Finding a target net spin moment per atom among crystals of space group P-6m2 that contain arsenic

Which of 9 crystals of space group P-6m2 that contain arsenic has a net spin moment per atom of 0.181 μB, within 0.003 μB? The net spin moment per atom is calculated with PBE+D3(BJ) in VASP, one candidate at a time. The table below lists the mean nearest-neighbour distance of each candidate, taken from earlier calculations.

```
candidate   mean nearest-neighbour distance (Å)
VBiAs2Cl2                                  2.78
VSbAs2Br2                                  2.74
TiIn2Bi2As                                 2.70
MoAsF                                      2.45
NbFeAs2Cl2                                 2.46
VSbAs2I2                                   2.83
VSbAs2Cl2                                  2.67
VAsSe4                                     2.57
CrWAs2Cl2                                  2.51
```

For crystals of space group P-6m2 that contain arsenic, previous results suggest a simple guide: where the mean nearest-neighbour distance is larger, the net spin moment per atom is mostly larger as well. The candidates are picked with this in mind.

For VAsSe4, the first candidate, the calculated net spin moment per atom is 0.155 μB. Because this is too low, we try TiIn2Bi2As, which has a larger mean nearest-neighbour distance (2.70 Å), and obtain 0.181 μB. That is within the tolerance of the target, and this crystal is the one we wanted.